At which biaxial strain in the (11-20) plane does the in-plane stress of InAg (WC type) come to 0.624 GPa, within 0.100 GPa? We answer this with PBEsol calculations in VASP. At present, runs can be done only at -2, -1, +1 and +2 %.

At +1 %, the first run gives 0.135 GPa.

It is known that more stretching needs more tensile stress. With the value too low, the next setting is +2 %, and it gives 0.569 GPa. The target, 0.624 GPa, is met within tolerance. Search complete.